Matching a set maximum zone-centre phonon frequency without LO shift within a group of crystals of two elements

There are 15 crystals of two elements to choose from. We look for one with a maximum zone-centre phonon frequency without LO shift of 90.4 cm⁻¹, within 20.0 cm⁻¹. The maximum zone-centre phonon frequency without LO shift is calculated with PBE+D3(BJ) in Quantum ESPRESSO, one candidate at a time.

Previous calculations provide the volume per atom for all candidates. They are listed in the following table.

```
candidate,volume per atom (Å³)
ZnSe (zinc blende),22.64
NaH (rock salt),13.18
PbF4 (I4/mmm),15.53
AuI (P4_2/ncm),31.26
Sb2S3 (R-3m),23.61
AlN (zinc blende),10.47
CdCl2 (P6_3mc),25.04
InTe (R3m),34.99
BaCl2 (Pnma),28.95
Bi2Se3 (R-3m),28.13
HgO (Pnma),16.92
Ag2S (antifluorite),19.17
CsCl (rock salt),42.23
SnS2 (P4_2/nmc),25.39
CdI2 (R-3m),35.55
```

Earlier results for crystals of two elements show a trend. Those with a larger volume per atom mostly have a lower maximum zone-centre phonon frequency without LO shift. We use this to choose the next candidate.

We start with BaCl2. The result is 202.2 cm⁻¹.

This is too high. So we pick a crystal with a larger volume per atom: InTe, with 34.99 Å³. It gives 200.6 cm⁻¹.

The last result is too high. We therefore try CsCl, whose volume per atom of 42.23 Å³ is larger. This gives 97.7 cm⁻¹.

This crystal meets the tolerance. The search ends after three runs.